Here the question is which of 10 crystals of space group Pm that contain sulfur reaches a minimum optical phonon frequency of 21.7 cm⁻¹ within 1.0 cm⁻¹, answered by calculating one candidate at a time with rVV10 in the unnamed code. Already available for all candidates is the mean atomic mass, as listed here.

| candidate | mean atomic mass (u) |
|---|---|
| Cu2C2SN2O | 28.40 |
| Ag2C2SN2O | 39.48 |
| ZrTiS6 | 41.43 |
| Pb4TeSeS2 | 137.44 |
| ZnSnS2 | 62.05 |
| Sn4Te2SeS | 105.13 |
| Au2C2SN2O | 61.75 |
| Pb4Te2SeS | 149.38 |
| HfTiS6 | 52.34 |
| HgSnS2 | 95.86 |

In earlier results for crystals of space group Pm that contain sulfur, a higher mean atomic mass usually came with a lower minimum optical phonon frequency. Candidates were selected with this in mind.

The search opens with HgSnS2, whose minimum optical phonon frequency comes out at 35.1 cm⁻¹. Too high. A crystal with a higher mean atomic mass is chosen, Pb4TeSeS2 (137.44 u), and gives 21.6 cm⁻¹. Hence this crystal is the one being looked for, and no further candidates need to be examined.